**Identification of a crystal with a prescribed Debye temperature among crystals of space group I-42m**

Which of 13 crystals of space group I-42m has a Debye temperature of 306.81 K, within 10.00 K, is examined here with PET-MAD-S 1.6 in UPET, the Debye temperature being calculated for one candidate at a time.

As a starting point, the mean nearest-neighbour distance of each candidate, as determined in earlier calculations, is shown below.

```
candidate   mean nearest-neighbour distance (Å)
LiCu2SbS4                                 2.325
Si7Pb                                     2.398
Ag2HgSnSe4                                2.604
NaCu2SbS4                                 2.379
GaCd2CuS4                                 2.365
Al4Bi2SbP                                 2.536
Si7Ge                                     2.362
Be2GaCuS4                                 2.171
LiAlCd2Se4                                2.484
Mg2ZnCdS4                                 2.395
AlGaIn2Sb4                                2.718
AlCd2AgSe4                                2.495
Si7Sn                                     2.387
```

The choice of candidates was guided by earlier results for crystals of space group I-42m, according to which those with a larger mean nearest-neighbour distance mostly show a lower Debye temperature.

1. Calculation of NaCu2SbS4 as the first candidate yields 252.07 K.
2. The value is too low, and LiCu2SbS4, having a smaller mean nearest-neighbour distance of 2.325 Å, is therefore examined. It gives 297.94 K.

With 297.94 K, LiCu2SbS4 meets the target, after two runs in total.